### Search over biaxial strain in the (001) plane for the target mean nearest-neighbour distance of ZrHf3O8 (P-42m)

The question is which biaxial strain in the (001) plane gives ZrHf3O8 (P-42m) a mean nearest-neighbour distance of 2.0683 Å, within 0.0010 Å. It was answered by calculations with PET-MAD-S 1.6 in UPET. Calculations are available only at the following settings: -1, 0, +1 and +2 %.

The first run, at +2 %, gives 2.0778 Å. The value so far is too high. Since stretching a crystal usually moves its atoms apart, the next setting to try is 0 %, which gives 2.0586 Å.

From the last two runs, a linear estimate places the target at about +1.0 %. At +1 %, the closest available setting, the result is 2.0683 Å. That meets the target within the tolerance, which ends the search after three runs.

The runs described in this entry are summarised below, in the order in which they were run.

<table>
<tr><th>strain (%)</th><th>mean nearest-neighbour distance (Å)</th></tr>
<tr><td>2</td><td>2.0778</td></tr>
<tr><td>0</td><td>2.0586</td></tr>
<tr><td>1</td><td>2.0683</td></tr>
</table>